Our task is to find a crystal. It should have a maximum zone-centre phonon frequency without LO shift of 847.4 cm⁻¹, within 20.0 cm⁻¹. The candidates are 14 crystals that contain aluminium, and we calculate them one by one with PET-OMat-S in UPET. The next table shows one known value per candidate. It is the mean nearest-neighbour distance, taken from earlier calculations.

```json
[
  {"candidate": "YAl2InN4", "structure": "P-42m", "mean nearest-neighbour distance (Å)": 2.01},
  {"candidate": "Al2Ga3InN6", "structure": "R3", "mean nearest-neighbour distance (Å)": 1.94},
  {"candidate": "Al4NiPt2Ru", "structure": "Cmmm", "mean nearest-neighbour distance (Å)": 2.57},
  {"candidate": "Al2Ga3P4N", "structure": "R3m", "mean nearest-neighbour distance (Å)": 2.24},
  {"candidate": "YAl3Ag2", "structure": "P6/mmm", "mean nearest-neighbour distance (Å)": 2.73},
  {"candidate": "Al4NiCuIr2", "structure": "Cmmm", "mean nearest-neighbour distance (Å)": 2.55},
  {"candidate": "AlGaIn2Sb4", "structure": "I-4", "mean nearest-neighbour distance (Å)": 2.74},
  {"candidate": "YAl4N5", "structure": "I4/mmm", "mean nearest-neighbour distance (Å)": 1.98},
  {"candidate": "AlFe4Pd2Bi", "structure": "R3m", "mean nearest-neighbour distance (Å)": 2.54},
  {"candidate": "TaAlC2", "structure": "P6_3mc", "mean nearest-neighbour distance (Å)": 2.03},
  {"candidate": "Al2GaPN4", "structure": "I-42m", "mean nearest-neighbour distance (Å)": 1.83},
  {"candidate": "TiAlCoIr", "structure": "Pmmm", "mean nearest-neighbour distance (Å)": 2.59},
  {"candidate": "ScAl2InN4", "structure": "P4/mmm", "mean nearest-neighbour distance (Å)": 2.16},
  {"candidate": "AlBSbN", "structure": "R3m", "mean nearest-neighbour distance (Å)": 1.85}
]
```

For crystals that contain aluminium, a larger mean nearest-neighbour distance mostly goes with a lower maximum zone-centre phonon frequency without LO shift. Earlier results show this. It helps us pick the next candidate. First we calculate TiAlCoIr. The result is 359.5 cm⁻¹. This result is too low. So we pick a crystal with a smaller mean nearest-neighbour distance. We choose Al2GaPN4, whose mean nearest-neighbour distance is 1.83 Å. It gives 852.7 cm⁻¹. So this crystal matches the target of 847.4 cm⁻¹. We can stop the search now.